### Adjusting the band gap of SiC (wurtzite) by biaxial strain in the (0001) plane

At which biaxial strain in the (0001) plane does SiC (wurtzite) have a band gap of 2.103 eV, within 0.010 eV? Calculations with PBEsol in GPAW provide the answer. Runs exist for -1, -0.5, 0, +0.5 and +1 % and for no other settings, so the question has to be answered on this grid.

Our first run is at 0 %. It gives 2.196 eV. This value lies above the target. One run alone does not tell us in which direction to go, so we try +0.5 % next and obtain 2.256 eV. From a straight line through the two latest points, the target should lie near -0.78 %. The closest setting available, -1 %, yields 2.068 eV. The linear estimate from the last two runs is about -0.72 %. The nearest available setting is -0.5 %, and there the value is 2.134 eV. Since -1 % and -0.5 % are adjacent settings and the target of 2.103 eV lies between their results, the search cannot be refined any further. Neither result is within the tolerance. We report -0.5 % as the closer one, with 2.134 eV. Drawing a straight line between the two results, the target would be reached at about -0.73 %.